Searching crystals of space group Pnma for a given volume per atom

Among 9 crystals of space group Pnma, one is sought whose volume per atom is 13.104 Å³, within 0.500 Å³. Each candidate is calculated in turn, using r2SCAN in VASP.

The table below lists the mean atomic mass of each candidate. These values are already known.

| candidate | mean atomic mass (u) |
|---|---|
| ZnBiS | 102 |
| ZnAsS | 57 |
| MoP | 63 |
| TiNiSi | 45 |
| ZnSbS | 73 |
| Cr3C | 42 |
| LaCu | 101 |
| PbF2 | 82 |
| InBiO3 | 74 |

The choice is guided by earlier results. For crystals of space group Pnma, those with a higher mean atomic mass mostly show a larger volume per atom.

First, MoP is calculated. The result is 14.541 Å³.

Since this is too high, ZnAsS is chosen next. Its mean atomic mass, 57 u, is lower. It gives 22.624 Å³.

The value for ZnAsS does not follow the rule of thumb. It moved away from the target. Other factors besides the mean atomic mass matter. The search continues. As the result exceeds the target, the next candidate should have a lower mean atomic mass. Cr3C, with 42 u, yields 9.547 Å³.

On a straight line through the last two points, the target lies at a mean atomic mass of about 46 u. TiNiSi, with 45 u, is nearest among those left. Its result is 12.980 Å³.

So this crystal meets the target of 13.104 Å³. The search stops.